To find the pressure that gives ZrO2 (fluorite) a density of 6.690 g/cm³ (within 0.020 g/cm³), I ran UPET with PET-OMAD-S at several settings. The calculations can only be done at 0, 4, 8, 12 and 16 GPa, so those are the values to pick from.

I started at 0 GPa. That gave 6.312 g/cm³.

We are too low at this point. It is known that pressure raises the density. That points to 8 GPa, which gives 6.504 g/cm³.

A straight line through the two latest results hits the target near 15.8 GPa. The nearest setting is 16 GPa, and there the result was 6.680 g/cm³.

This lies within the tolerance of the target. The search took three runs.

For reference, this is the full list of runs in the order they were done.

```
pressure (GPa)  density (g/cm³)
0                         6.312
8                         6.504
16                        6.680
```